At which pressure does the lattice parameter a of CaMg2Sb2 (P-3m1) come to 4.523 Å, to within 0.004 Å? We answer this question with LDA calculations in CP2K. Only the settings 0, 1, 2 and 3 GPa may be used for runs. Intermediate values are not accessible.

We begin at 0 GPa, which yields 4.603 Å. As the value found so far is too high and pressure usually shortens the lattice parameters, the search continues with 2 GPa. The result at this setting is 4.547 Å. Drawing a straight line through the two most recent points, we expect the target at roughly 2.9 GPa. The closest setting we can use is 3 GPa. It gives 4.522 Å. This value is close enough to 4.523 Å, and the search is complete after three runs.

We now collect the runs described above in a single table, keeping the order in which they were made.

```
pressure (GPa)  a (Å)
0               4.603
2               4.547
3               4.522
```